We require a crystal, from 10 films with (001) faces, whose electron affinity is 1.61 eV (tolerance 0.10 eV). Each candidate is calculated in turn with VASP 6.6.1 at the HSE03 level. All structures were first relaxed at the PBEsol level. Previous calculations provide the band gap for each candidate, as follows.

```
candidate,crystal structure,film,band gap (eV)
CsI(001),–,"8 Å, Cs at the surface",4.70
CaS(001),rock salt,8.5 Å,3.33
KI(001),–,"8 Å, K at the surface",4.50
Sr3Cd2O5(001),–,"13 Å, Cd at the surface",1.43
YN(001),–,"7 Å, Y at the surface",1.07
ZrHfO4(001),P2_1/c,8.0 Å,4.60
SrO(001),–,"13 Å, Sr at the surface",3.27
RbI(001),–,"8 Å, Rb at the surface",4.56
AgCl(001),rock salt,8.2 Å,2.30
SnSiO4(001),P-42_1m,11.9 Å,1.41
```

Past results for films with (001) faces suggest that a larger band gap mostly means a smaller electron affinity, and this is used to guide the search.

The first calculation, for CsI(001), yields 1.31 eV.

The value falls short of the target. We therefore moved to RbI(001), whose band gap is smaller at 4.56 eV, and obtained 1.61 eV.

That identifies the crystal sought. The search is complete after two runs.